### Setting biaxial strain in the (0001) plane to obtain a target strain normal to the plane for GePbAs2 (R3m)

The question was which biaxial strain in the (0001) plane gave GePbAs2 (R3m) a strain normal to the plane of -0.49 %, within 0.08 %. It was answered with calculations using LDA in SIESTA. The set of settings at which runs could be made was restricted to -1.6, -0.8, +0.8 and +1.6 %.

Starting at -0.8 %, the calculated value was 0.04 %. At this point the result was too high. It is known that a crystal that is stretched in a plane usually gets thinner across it. The search therefore moved to +0.8 %, which gave -0.48 %. With the result within the tolerance around the target of -0.49 %, the search was complete after two runs.